Here we search 14 crystals that contain nitrogen for a minimum direct gap of 2.700 eV, to within 0.100 eV. Each candidate is calculated in turn with SCAN, using VASP. The geometries come from an earlier relaxation with PBEsol.

Already known for all candidates is the mean atomic mass, listed below.

| candidate | structure | mean atomic mass (u) |
|---|---|---|
| GaSb4N5 | R3m | 63 |
| Si3N4 | Fd-3m | 20 |
| ScAlN2 | P4/mmm | 25 |
| AlGaB2N4 | R3m | 22 |
| GaB2SbN2 | Cm | 40 |
| ScAlInN3 | Imm2 | 38 |
| Y2ScInN4 | P4mm | 49 |
| Sc3InN4 | I4/mmm | 38 |
| Sc3InN4 | Pmm2 | 38 |
| ScAl7N8 | Cm | 22 |
| Ge3N4 | P6_3/m | 39 |
| Sc2AlInN4 | R-3m | 36 |
| Zn3N2O8 | P2_1/c | 27 |
| YAlGaN3 | Cm | 38 |

For crystals that contain nitrogen, earlier data suggest the mean atomic mass and the minimum direct gap mostly move in opposite directions: a higher mean atomic mass usually means a smaller minimum direct gap. This steers the search. First up is Y2ScInN4, which gives 0.815 eV. Below target. Next is Sc2AlInN4, chosen for its lower mean atomic mass (36 u), and it gives 2.557 eV. Too low, so the next pick has a lower mean atomic mass. That is Zn3N2O8, at 27 u, and it comes out at 4.102 eV. The results so far, together with the search rule, narrow the wanted mean atomic mass to between 27 u and 36 u. Unfortunately, no candidate left to try falls there, so the search ends here. The closest value we saw was 2.557 eV, for Sc2AlInN4.